### Search among crystals of space group P-4m2 for a prescribed mean nearest-neighbour distance

PBEsol calculations in VASP are used to identify, among 15 crystals of space group P-4m2, a crystal whose mean nearest-neighbour distance equals 2.701 Å within 0.040 Å. One candidate is calculated at a time.

The table below lists the previously known mean atomic mass of each candidate.

\begin{tabular}{lr}
\hline
candidate & mean atomic mass (u) \\
\hline
Na3Zr3In2C2 & 60 \\
Zr2NbSiO8 & 36 \\
Al3CuP2Se2 & 46 \\
GaIn3Pt2 & 134 \\
TiFe2Co2Ni7 & 57 \\
GaAu2Sn2Sb & 137 \\
CdSnSb2 & 119 \\
V3Fe3Co2 & 55 \\
ZrTiPd2Sn2 & 98 \\
CsNaMgSe2 & 68 \\
Ga3Sb2As & 88 \\
GaInAsP & 73 \\
Li2AlGaC2 & 22 \\
NiCuO2 & 39 \\
Zr2Hf2SiGe3O16 & 43 \\
\hline
\end{tabular}

The choice of candidates is guided by earlier results for crystals of space group P-4m2, in which those with a higher mean atomic mass mostly show a larger mean nearest-neighbour distance. The first candidate, NiCuO2, yields a mean nearest-neighbour distance of 1.890 Å. As the result is too low, CdSnSb2 is calculated next, its mean atomic mass of 119 u being higher. It yields 2.795 Å. From a straight line through the two most recent results, a mean atomic mass of about 111 u is expected to meet the target. ZrTiPd2Sn2 (98 u) comes closest among those left and gives 2.687 Å. This result is within the tolerance, so this crystal was identified as the one sought.